The question addressed was which of 10 crystals of space group Imm2 that contain arsenic would have a maximum zone-centre phonon frequency without LO shift of 339 cm⁻¹ with a tolerance of 5 cm⁻¹. Calculations with MACE-MPA-0 in MACE 0.3.16 were performed on one candidate at a time. Values of the bulk modulus for each candidate were available from earlier calculations and are listed in the following table.

| candidate | bulk modulus (GPa) |
|---|---|
| In3AsP2 | 64 |
| AlGaInAs3 | 62 |
| AlGa4As4P | 73 |
| AlGa2Sb2As | 53 |
| Al4InSbAs4 | 66 |
| GaIn2AsN2 | 91 |
| Ga5AsP4 | 79 |
| In3BiAsP | 49 |
| AlGa2SbAs2 | 57 |
| In4BAsP4 | 73 |

The choice of candidates was guided by earlier results for crystals of space group Imm2 that contain arsenic, in which the maximum zone-centre phonon frequency without LO shift was mostly higher where the bulk modulus was higher.

The first candidate was AlGa2Sb2As, whose maximum zone-centre phonon frequency without LO shift came out as 304 cm⁻¹. To raise the result, a candidate with a higher bulk modulus was selected, namely AlGa2SbAs2 (57 GPa). It gave 316 cm⁻¹. Being too low, the result led to the choice of AlGaInAs3, a crystal with a higher bulk modulus of 62 GPa, which yielded 328 cm⁻¹. A straight line through the last two results put the target at a bulk modulus of about 67 GPa. Of the candidates left, Al4InSbAs4 came nearest, at 66 GPa, and it gave 336 cm⁻¹. This crystal satisfied the requirement of 339 cm⁻¹, and the search closed after four runs.